# Picking a crystal by transverse speed of sound from crystals that contain oxygen

Among 10 crystals that contain oxygen, I want the one whose transverse speed of sound comes to 3.56 km/s within 0.09 km/s. The transverse speed of sound is calculated with SevenNet-0 in SevenNet, candidate by candidate.

I collect the volume per atom of each candidate from earlier calculations in the table below.

```
candidate,structure,volume per atom (Å³)
SnO2,P3_221,17.68
Eu3GaO,Pm-3m,24.47
SrCaCr2O4,I4/mmm,13.71
NdCuO3,cubic perovskite,11.27
TaNbB2O8,I-4m2,9.15
Mg2ZnCd2O5,Cm,14.06
HfTaRu2O8,C2/m,11.69
Sc2AlRuO6,R3,10.76
La4SnPb3O4,I4mm,24.87
ScGa2InO6,P-3m1,11.66
```

For crystals that contain oxygen, earlier results suggest that the transverse speed of sound is mostly lower where the volume per atom is larger. I pick candidates on that basis. I begin with TaNbB2O8 and get 4.66 km/s. That is above the target. I move to a larger volume per atom and take Mg2ZnCd2O5 (14.06 Å³), which gives 2.57 km/s. A straight line through the last two results puts the target at a volume per atom of about 11.73 Å³. Of the candidates left, HfTaRu2O8 is nearest (11.69 Å³), and it gives 2.85 km/s. Too low. I switch to a smaller volume per atom, choosing Sc2AlRuO6 at 10.76 Å³: 3.56 km/s. This is the crystal sought. Search finished after four runs.